**Screening crystals that contain magnesium by elastic constant C12**

This search goes through 12 crystals that contain magnesium to find one with an elastic constant C12 of 62 GPa, within 2 GPa. Candidates are calculated one by one with r2SCAN, using the unnamed code. From earlier calculations, the formation energy of every candidate is already known:

| candidate | structure | formation energy (eV/atom) |
|---|---|---|
| Mg5ZnSe6 | P4/mmm | -1.2992 |
| MgCd3Se2S2 | P3m1 | -0.9887 |
| MgZn2S3 | P3m1 | -1.2057 |
| Mg5ZnO6 | P4/mmm | -2.7327 |
| MgSnN2 | P3m1 | -0.3715 |
| LiMgSb | P4/nmm | -0.5991 |
| Mg5ZnS6 | P4/mmm | -1.5227 |
| MgZnHgTe3 | P3m1 | -0.5840 |
| Sr3MgO4 | P4/mmm | -2.7893 |
| Mg3Bi2 | P-3m1 | -0.3137 |
| Mg2Ge | antifluorite | -0.3513 |
| Ca3MgO4 | P4/mmm | -3.0676 |

For crystals that contain magnesium, earlier results give a useful rule: when the formation energy is higher, the elastic constant C12 is mostly lower. The choice below follows this rule.

Candidate 1 is LiMgSb, with a calculated elastic constant C12 of 24 GPa.

This is too low, so the next candidate should have a lower formation energy. We take Mg5ZnO6, whose formation energy is -2.7327 eV/atom. It gives 57 GPa.

Linear estimate from the last two results: formation energy about -3.0560 eV/atom. The nearest remaining candidate, Ca3MgO4 at -3.0676 eV/atom, gives 65 GPa.

Linear estimate: a formation energy of about -2.9420 eV/atom. Nearest candidate left: Sr3MgO4, with -2.7893 eV/atom. Result: 61 GPa.

The value is within the tolerance. This crystal is therefore the one sought, and the search ends after four runs.